For ScTaO4 (Cmc2_1), the aim is to find the strain along [010] under uniaxial stress at which the band gap comes to 3.794 eV, within 0.020 eV, using r2SCAN calculations in VASP. Only the settings -1.5, 0, +1.5 and +3 % were available for the runs.

A first run is made at 0 % and gives 4.090 eV. One run does not reveal in which direction a lower value lies, so a second run is made at -1.5 %. The result is 4.241 eV. From a straight line through the last two points, about +2.9 % should reach the target. Running at the nearest setting, +3 %, gives 3.786 eV. The tolerance is satisfied at this point, which concludes the search.

The table below lists all runs described above, in the order in which they were carried out.

```json
[
  {"strain (%)": 0, "band gap (eV)": 4.090},
  {"strain (%)": -1.5, "band gap (eV)": 4.241},
  {"strain (%)": 3, "band gap (eV)": 3.786}
]
```